I want to find the biaxial strain in the (001) plane at which the mean nearest-neighbour distance of Ti3NbO8 (C2/m) reaches 1.9840 Å, within 0.0009 Å, using PET-OMat-S calculations in UPET. I can only run the calculations at -0.75, 0, +0.75 and +1.5 %.

First setting tried: 0 %. Result: 1.9902 Å.

The current value is too high, and stretching a crystal usually moves its atoms apart. That points me to -0.75 %, which came out at 1.9845 Å.

That matches 1.9840 Å within tolerance. Done.